We looked for a crystal with a band gap of 1.12 eV, give or take 0.04 eV, among 8 crystals that contain selenium. Candidates were calculated one by one with RPBE+D3 in GPAW.

The table below lists the mean nearest-neighbour distance of each candidate, as found in earlier calculations.

```
candidate	structure	mean nearest-neighbour distance (Å)
Cu2TeSe	P-6m2	2.64
Ga2SeS	P-3m1	2.43
Hg2SeS	P-4m2	2.61
Ga4TeSe3	P3m1	2.50
AlInSe3	Cc	2.43
InSe	zinc blende	2.85
GaSe	rock salt	2.76
GaTlTeSe	R3m	2.68
```

Earlier results for crystals that contain selenium show that those with a larger mean nearest-neighbour distance mostly have a smaller band gap. This helps decide which candidate to try next.

The first candidate is Cu2TeSe, with a band gap of 0.00 eV. Too low. We move to a smaller mean nearest-neighbour distance and try Ga2SeS (2.43 Å), which gives 1.12 eV. That fits, so the search stops with this crystal.